Using PBEsol in FLEUR MaX-R8.1, we will calculate the effective hole mass of 11 single layers one by one until we find one at 1.068 mₑ, allowing a deviation of 0.040 mₑ. These calculations start from structures that had already been relaxed with PBE.

Here is the band gap of every candidate, taken from earlier calculations:

```
candidate  band gap (eV)
ScSnSbTe4          0.604
AlN                2.962
BN                 4.620
PtTe2              0.740
ZrHf2TiS8          0.642
BiSbTe3            0.678
LaSnSbTe4          0.676
ZrTiPt2S8          0.592
YSnSbTe4           0.597
GaN                2.170
ZrTiPtS6           0.883
```

Earlier results for single layers show that those with a larger band gap mostly have a larger effective hole mass. We can use this to guide the choice.

1. The first candidate is LaSnSbTe4, and its effective hole mass comes out as 0.281 mₑ.
2. That falls short, so the next candidate is AlN, with a larger band gap of 2.962 eV. Its result is 1.484 mₑ.
3. Next, we draw a straight line through the last two results. It meets the target near a band gap of 2.171 eV, so we take GaN, the closest remaining candidate at 2.170 eV, and get 1.213 mₑ.
4. The value lies above the target. A crystal with a smaller band gap is therefore next: ZrTiPtS6, whose band gap is 0.883 eV. It gives 0.426 mₑ.

So far the search has not found a match. From the results and the rule that guided the search, the crystal we want should have a band gap between 0.883 eV and 2.170 eV, yet none of the remaining candidates falls in that range. The closest result came from GaN, with 1.213 mₑ.